We require a crystal, from 14 crystals that contain aluminium, whose minimum direct gap is 3.71 eV (tolerance 0.20 eV). Each candidate is calculated in turn with ABINIT 10.8.3 at the PBEsol level. Before these calculations, all structures had been relaxed using PBE. Known values of mean atomic mass for the candidates are as follows.

| candidate | structure | mean atomic mass (u) |
|---|---|---|
| AlB3N4 | P3m1 | 14.4 |
| Al4C3 | R-3m | 20.6 |
| Al3Sb2As | P3m1 | 66.6 |
| HfAl2PbO6 | Imm2 | 53.6 |
| YAlO3 | P3m1 | 32.8 |
| Al2In3BN6 | P31m | 41.1 |
| Ca2NbAlO6 | P4/mmm | 29.6 |
| Al2O3 | R-3c | 20.4 |
| AlIn3N4 | Pm | 53.4 |
| GaAlP2 | R3m | 39.7 |
| Y2Al5BN8 | P3m1 | 27.2 |
| Al3InSb4 | Amm2 | 85.4 |
| MgZrAl2O6 | R32 | 26.5 |
| LuAlO3 | R3m | 50.0 |

Past results for crystals that contain aluminium suggest that a higher mean atomic mass mostly means a smaller minimum direct gap, and this is used to guide the search. The first candidate is Al2O3, with a minimum direct gap of 5.80 eV. Since the value is too high, the search moves to a higher mean atomic mass and takes Al2In3BN6 (41.1 u), which yields 0.78 eV. The last two results, joined by a straight line, point to a mean atomic mass of about 29.0 u. Ca2NbAlO6, with 29.6 u, is the closest remaining candidate and gives 1.71 eV. Next comes MgZrAl2O6, chosen for its lower mean atomic mass of 26.5 u because the last result was too low, and it yields 3.70 eV. That identifies the crystal sought. The search is complete after four runs.